### The band gap of crystals that contain lead: locating a match

We look for a crystal with a band gap of 2.66 eV within 0.08 eV among 8 crystals that contain lead. Each candidate gets its own HISS calculation in the unnamed plane-wave code. The calculations start from structures already relaxed with r2SCAN+rVV10. We start from the known mean atomic mass of all candidates:

```
candidate,structure,mean atomic mass (u)
PbO,P6_3mc,111.6
GePb3Se4,Pm,126.3
AgPbBrO,P4/nmm,102.7
PbO,P4/nmm,111.6
AgPbSeBr,P4/nmm,118.5
PbSe,P4/nmm,143.1
GePb3Se4,R-3m,126.3
GePb3Se4,C2/m,126.3
```

Earlier results for crystals that contain lead show that those with a higher mean atomic mass mostly have a smaller band gap. We use this to guide the choice. The first candidate is GePb3Se4 (Pm), and its band gap comes out as 0.72 eV. Too low, so we turn to a lower mean atomic mass and pick PbO (P6_3mc) (111.6 u). The result is 2.70 eV. This meets the target 2.66 eV, so this crystal is the one we look for. The search ends after two runs.